## Mean nearest-neighbour distance of Ti2N (I4_1/amd) as a function of biaxial strain in the (001) plane

Search over biaxial strain in the (001) plane for Ti2N (I4_1/amd). Goal: mean nearest-neighbour distance = 2.061 Å within 0.001 Å. Runs: PET-OMat-S, UPET. Runs are available only at -0.75, 0, +0.75 and +1.5 %.

First run at +0.75 % gives 2.049 Å. Value too low. Probe at +1.5 % to find the direction: 2.043 Å. From a linear fit to the last two runs, target near -0.75 %. Closest setting -0.75 % gives 2.062 Å. That meets the tolerance. No further runs needed.

For reference, the runs in the order performed:

| strain (%) | mean nearest-neighbour distance (Å) |
|---|---|
| 0.75 | 2.049 |
| 1.5 | 2.043 |
| -0.75 | 2.062 |